## Si (diamond): electron affinity against thickness of a hydrogen-capped film with (111) faces

We look for the thickness of a hydrogen-capped film with (111) faces at which Si (diamond) has an electron affinity of 3.82 eV. A deviation of up to 0.02 eV is accepted. Each run is a PBE calculation with ABINIT 10.8.3. Only the settings 6.3, 9.5, 12.6 and 15.8 Å are available for runs.

The first run, at 12.6 Å, gives 3.78 eV. This is too low. One run does not show which way to go, so we try 6.3 Å next. It gives 3.50 eV. The last change made things worse. We turn around and run 15.8 Å, which gives 3.83 eV. The result falls within the tolerance. The search is done, with three runs in total.